The task is to find, among 11 crystals of four elements, a crystal with a maximum zone-centre phonon frequency without LO shift of 794.7 cm⁻¹ within 30.0 cm⁻¹. We calculate one candidate after another with SevenNet-0, using SevenNet.

For every candidate, the mean atomic mass is already known. The table shows these values.

```
candidate    structure  mean atomic mass (u)
Na6AsPO8           P23                    23
LiInSn2O6           R3                    46
KHf2AlO6        P4/mmm                    52
HfMoCN           I-4m2                    75
Si2GeSnO8         Pmmm                    31
Ge2Sb2Te3S2         Cm                    93
Hf2V2WMo          C2/m                   123
Sr2WTeO8           I-4                    51
Ti2SiPbO8         P3m1                    38
ZrTiGeO6          P3m1                    34
AlTlAsP           P3m1                    84
```

To choose the next candidate, I rely on earlier results for crystals of four elements: those with a higher mean atomic mass mostly have a lower maximum zone-centre phonon frequency without LO shift.

We begin the search with AlTlAsP. Its maximum zone-centre phonon frequency without LO shift comes out as 402.1 cm⁻¹.

Because the result is too low, we move to a lower mean atomic mass and choose Ti2SiPbO8 (38 u). Its result is 1018.1 cm⁻¹.

Drawing a straight line through the last two points, we find the target at a mean atomic mass of roughly 55 u. We choose KHf2AlO6, whose mean atomic mass of 52 u lies closest, and obtain 802.5 cm⁻¹.

The search stops here, after three runs, because this crystal meets the target closely enough.